Searching crystals that contain tantalum for a target volume per atom

Target: a volume per atom of 13.16 Å³, within 0.50 Å³. The candidates are 15 crystals that contain tantalum. Their volume per atom is calculated one by one with optB88-vdW in CP2K. The table below gives the known mean atomic mass of each candidate.

```
candidate    structure  mean atomic mass (u)
TaNbW2Se8         Pmm2                106.11
TaCr2WP4          Amm2                 74.08
RbLiTa2O6         Pmm2                 55.03
ZrTaN2           P-3m1                 75.05
TaReW2S8          P2/m                 82.61
TaNb2C3           Amm2                 67.13
Ta3Nb2Si5         Immm                 86.91
TaNb2P3           Amm2                 76.61
Ti2TaNbN4         Pmm2                 53.20
TaIr3       Cu3Au type                189.40
TaSnS4           P-3m1                 71.32
TaMoTe2Se2        P3m1                115.01
TaWCN             P3m1                 97.70
TiTaNbC3         P-3m1                 59.63
TaNbAs2           Pmm2                105.92
```

Earlier results for crystals that contain tantalum show a trend. Those with a higher mean atomic mass mostly have a larger volume per atom. This guides the choice. The rule applies only to crystals that contain tantalum. A first calculation for Ti2TaNbN4 gives 10.21 Å³. The result is too low. Next comes TaCr2WP4, with a higher mean atomic mass of 74.08 u. Its value is 14.00 Å³. The last two results define a straight line. It reaches the target at a mean atomic mass of roughly 69.45 u. TaSnS4, at 71.32 u, is the nearest remaining crystal. It yields 21.35 Å³. Against the rule of thumb, TaSnS4 moved the value away from the target. The mean atomic mass does not settle everything. The search carries on. To bring the value down, we take RbLiTa2O6, which has a lower mean atomic mass (55.03 u). This gives 12.82 Å³. The target is met by RbLiTa2O6, with 12.82 Å³. In all, four runs were made.